The aim here is a band gap of 0.64 eV for SnSeS (P3m1), accurate to 0.01 eV, and the setting to vary is the biaxial strain in the (0001) plane. All runs use PBE+D3(BJ) in Quantum ESPRESSO. We should keep in mind that runs can only be made at the following settings: 0, +1, +2 and +3 %.

The first calculation is done at +3 %. It gives 0.44 eV. The first run used a setting at one end of the available range, and its value came out too low. Only settings on one side remain, so the next run uses +1 %. It gives 0.64 eV. This result is within the tolerance, so the search is finished.